Which of 15 crystals that contain tin has a band gap of 2.066 eV, within 0.200 eV, was determined by calculating the band gap of the candidates one by one with LAK in VASP 6.6.1. All calculations were performed on geometries previously relaxed with PBEsol.

The mean atomic mass of each candidate, which is already known, is listed in the following table.

| candidate | mean atomic mass (u) |
|---|---|
| SnSiO4 (I4_1md) | 35 |
| Fe3Mo3Sn2 (R-3m) | 87 |
| Fe2SiSn (P-6m2) | 65 |
| Hf2SiSnO8 (I-4m2) | 53 |
| Sn2TeSe (R-3m) | 111 |
| Zn4SiSnO8 (C2/m) | 38 |
| Si7Sn (R3m) | 39 |
| SrTi2SnO6 (P4/mmm) | 40 |
| Rb2SrSnIBr5 (Pmmm) | 90 |
| SiGeSnPbO8 (P2) | 46 |
| PbSnS2 (P4/mmm) | 98 |
| Cu2AgAuSn2 (I4mm) | 112 |
| PbSnS2 (Pmm2) | 98 |
| SiGe2Sn (Fmm2) | 73 |
| Si2SnO6 (C2) | 30 |

The choice of the next candidate was based on earlier results for crystals that contain tin, according to which a higher mean atomic mass is mostly accompanied by a smaller band gap. For Si2SnO6, the first candidate, the band gap was calculated as 4.098 eV. A crystal with a higher mean atomic mass was required, since the result was too high. For Fe2SiSn, with 65 u, the calculation yielded 0.000 eV. Fitting a straight line to the last two results pointed to a mean atomic mass of about 47 u. Next was SiGeSnPbO8, with 46 u, the nearest available. Result: 1.591 eV. A straight line through the last two results put the target at a mean atomic mass of about 40 u. Of the candidates left, SrTi2SnO6 came nearest, at 40 u, and gave 1.931 eV. Agreement within the tolerance was thereby obtained, and the search among the crystals was ended after four runs.